The aim is to find the pressure at which the change in volume per atom of Ir (hcp) reaches −4.3 %, within 0.2 %. Calculations with LDA in VASP answer this. The search is restricted to 5, 10, 15 and 20 GPa, since runs are possible at these settings alone.

Starting at 10 GPa, the calculation returns −2.3 %.

This value is too high. A single run does not show which way to go, so a second run is made at 20 GPa. It gives −4.4 %. This result lies within the tolerance, so the search ends here.